Selecting from crystals of space group R3m that contain carbon a crystal with a wanted band gap

Exercise: which of 10 crystals of space group R3m that contain carbon has a band gap of 2.81 eV, within 0.10 eV? The band gap is calculated with LAK in VASP, one candidate at a time. Structures: relaxed with r2SCAN before the calculations reported here. The table below lists the mean atomic mass of each candidate, known in advance.

| candidate | mean atomic mass (u) |
|---|---|
| ScNbCS | 45 |
| Si4Ge4PbC | 62 |
| HfSi4C5 | 35 |
| NaCNO | 16 |
| NbInCS | 63 |
| ZrSi4C5 | 26 |
| GeSnPb6C6 | 108 |
| SiC | 20 |
| TiWCN | 64 |
| TiSi4C5 | 22 |

Use the trend found earlier for crystals of space group R3m that contain carbon: a higher mean atomic mass mostly means a smaller band gap.

The search begins with TiWCN, giving 0.00 eV. This is too low, so a crystal with a lower mean atomic mass comes next: SiC, with a mean atomic mass of 20 u. It gives 2.84 eV. The search ends here: this crystal is the one sought, after two runs.